Which share of In replaced by Al gives Ga3InSeS3 (P3m1) an effective electron mass of 0.53 mₑ, to within 0.02 mₑ? We find out by calculating with PBE+D3(BJ) in VASP. Here the calculations cover 0, 33.3, 66.7 and 100 % and no other settings.

Our first try is at 33.3 %, and it comes out at 0.18 mₑ. We're below the target, but with a single run we can't tell which direction helps. So we run at 66.7 % and get 0.20 mₑ. That step goes the right way but not far enough, so we push on to 100 %, which gives 0.52 mₑ. That is within the tolerance, so we stop here after three runs.

The table below lists every run from above, in the order we ran them.

```
share replaced (%)  electron mass (mₑ)
33.3                              0.18
66.7                              0.20
100                               0.52
```